## Determination of the biaxial strain in the (001) plane that yields a target Fermi velocity in FeCo (CsCl type)

At which biaxial strain in the (001) plane does the Fermi velocity of FeCo (CsCl type) attain 6.61 ×10⁵ m/s, within a tolerance of 0.01 ×10⁵ m/s? This question is addressed by r2SCAN+rVV10 calculations in VASP 6.6.1. Structural relaxation preceded the present calculations and was carried out with PBE. In the present work, only the settings -2, -1, 0, +1 and +2 % were accessible to calculation.

The search starts at 0 % and returns 6.76 ×10⁵ m/s. Because the value is too high and one run alone does not reveal which way to proceed, a second calculation at -1 % is carried out. It returns 6.74 ×10⁵ m/s.

The direction was right but the step too small. A run at -2 %, further along, gives 6.61 ×10⁵ m/s. This falls within the tolerance, and the search is accordingly concluded.

All runs described above are collected in the table below, in chronological order.

```
strain (%)	mean Fermi velocity (×10⁵ m/s)
0	6.76
-1	6.74
-2	6.61
```